We seek the biaxial strain in the (001) plane at which the effective hole mass of LaLuAl2O6 (I-42m) reaches 0.95 mₑ within 0.01 mₑ, using calculations with PBE+D4 in CP2K 2026.2. All crystal structures were relaxed beforehand with PBEsol. The accessible settings are limited to -2, -1, 0, +1 and +2 %.

The calculation at -1 % comes first and gives 0.98 mₑ. Too high, but with one run the direction is unknown. A second run at +1 % gives 1.14 mₑ.

Since the last step went the wrong way, -2 %, on the other side, comes next and gives 0.93 mₑ. The target of 0.95 mₑ falls between the results for -2 % and -1 %, two adjacent settings, and no available setting reaches it within tolerance. The closest run is -2 %, giving 0.93 mₑ. Straight-line interpolation puts the target at roughly -1.6 %.